For Al2NiRu (P4/mmm), the strain along [001] under uniaxial stress is sought at which the volume per atom equals 13.17 Å³ to within 0.01 Å³. The volume per atom is calculated with RPBE using the unnamed code. Only the settings -0.8, 0, +0.8 and +1.6 % were available for the calculations.

The initial run at +0.8 % returned 13.22 Å³.

Given that stretching a crystal usually gives it more volume, a value that is too high indicates on which side the next setting should lie. Accordingly, -0.8 % was chosen and gave 13.12 Å³.

The last two results, joined by a straight line, indicate roughly 0.00 %. At 0 %, the closest setting, the result was 13.17 Å³.

This result falls within the accepted tolerance around the target of 13.17 Å³. No further setting was tested.

A complete record of the runs, arranged in the order in which they were performed, is given below.

```
strain (%),volume per atom (Å³)
0.8,13.22
-0.8,13.12
0,13.17
```